**Which of the films with (11-20) faces has the wanted ionisation energy**

The aim is to find, among 9 films with (11-20) faces, a crystal whose ionisation energy is 4.880 eV, to within 0.200 eV. Candidates are calculated one after the other using PBE in CP2K. Before these calculations, all structures had been relaxed with r2SCAN. Earlier calculations already give the band gap for every candidate, as listed here.

\begin{tabular}{lrrr}
\hline
candidate & crystal structure & film & band gap (eV) \\
\hline
LuGaO3(11-20) & R3c & 10.8 Å & 2.79 \\
LiNbO2(11-20) & P6\_3/mmc & 7.2 Å & 0.41 \\
MgZnSe2(11-20) & P3m1 & 10.4 Å & 2.29 \\
AlGa2Sb3(11-20) & P3m1 & 8.8 Å & 0.72 \\
BaAgBi(11-20) & P6\_3/mmc & 4.9 Å & 0.85 \\
Rb2PtC2(11-20) & P-3m1 & 5.5 Å & 0.55 \\
BaNa2S2(11-20) & P-3m1 & 9.1 Å & 2.40 \\
Rb2PdC2(11-20) & P-3m1 & 5.3 Å & 0.88 \\
HgSe(11-20) & wurtzite & 6.6 Å & 1.16 \\
\hline
\end{tabular}

The choice here is guided by earlier results for films with (11-20) faces, where a larger band gap has mostly come with a higher ionisation energy.

The search starts with Rb2PdC2(11-20), which gives 1.524 eV. The value falls short, so the search turns to BaNa2S2(11-20), whose band gap is larger at 2.40 eV. Its result is 4.340 eV. A linear estimate based on the last two results gives a band gap of about 2.69 eV. Since LuGaO3(11-20) is nearest among those left, at 2.79 eV, it is calculated next and gives 6.590 eV. After three runs, the search ends without a match. The results so far and the rule that guided the search point to a band gap between 2.40 eV and 2.79 eV, but none of the untried candidates falls in that range. The closest result was that of BaNa2S2(11-20), at 4.340 eV.